# Finding the pressure that gives Si2GeSnO8 (Immm) a chosen lattice parameter a

At which pressure does the lattice parameter a of Si2GeSnO8 (Immm) come to 5.735 Å, within 0.003 Å? Calculations with PBEsol in VASP give the answer. Calculations are available only at the following settings: 0, 3, 6, 9 and 12 GPa.

A first calculation at 0 GPa yields 5.751 Å. We know that pressure usually shortens the lattice parameters. With the value too high, the next run uses 6 GPa and gives 5.723 Å. A straight line through the last two runs reaches the target at about 3.4 GPa. The nearest setting available is 3 GPa, which gives 5.737 Å. With this result the target of 5.735 Å is met, and the search ends.